### Crystals that contain carbon: selection of a crystal with a given mean nearest-neighbour distance

For 10 crystals that contain carbon, the task is to find one whose mean nearest-neighbour distance equals 2.121 Å within 0.030 Å, by calculating the mean nearest-neighbour distance of single candidates in UPET with PET-OMAD-S. The mean atomic mass of each candidate is already known and is listed below.

<table>
<tr><th>candidate</th><th>structure</th><th>mean atomic mass (u)</th></tr>
<tr><td>Si2CN4</td><td>Aea2</td><td>18</td></tr>
<tr><td>Ti4CN3</td><td>Cmmm</td><td>31</td></tr>
<tr><td>ZrHf2In3C6</td><td>P2/m</td><td>72</td></tr>
<tr><td>GePb2C</td><td>R3m</td><td>125</td></tr>
<tr><td>TaNbVC2</td><td>R3m</td><td>70</td></tr>
<tr><td>Hf3TiC4</td><td>Pmmm</td><td>79</td></tr>
<tr><td>MgCdC2O6</td><td>R-3</td><td>26</td></tr>
<tr><td>ZrTa5C6</td><td>P2/m</td><td>89</td></tr>
<tr><td>SrCO3</td><td>Pnma</td><td>30</td></tr>
<tr><td>B13C2</td><td>R-3m</td><td>11</td></tr>
</table>

For crystals that contain carbon, earlier results indicate that the mean nearest-neighbour distance is mostly larger where the mean atomic mass is higher. The candidates are chosen on this basis.

The search begins with B13C2, giving 1.634 Å. Being below the target, the result points to a higher mean atomic mass. For TaNbVC2 (mean atomic mass 70 u), the calculation gave 2.127 Å. The value falls within the tolerance, so the search was stopped at this crystal.